### Tuning the mean nearest-neighbour distance of TaB2 (P6/mmm) by shear strain between [11-20] and [1-100]

Which shear strain between [11-20] and [1-100] brings the mean nearest-neighbour distance of TaB2 (P6/mmm) to 1.993 Å, within 0.001 Å? PBE calculations in CP2K are made at several settings to find out. Runs are available only at 0, +1.12, +2.25 and +3.38 %.

A first calculation at +3.38 % yields 1.976 Å. Run one, at the end of the available range, fell short of the target. This left settings on a single side only. The next choice was +1.12 %, with a result of 1.993 Å. This lies within the tolerance of the target, so the search ends.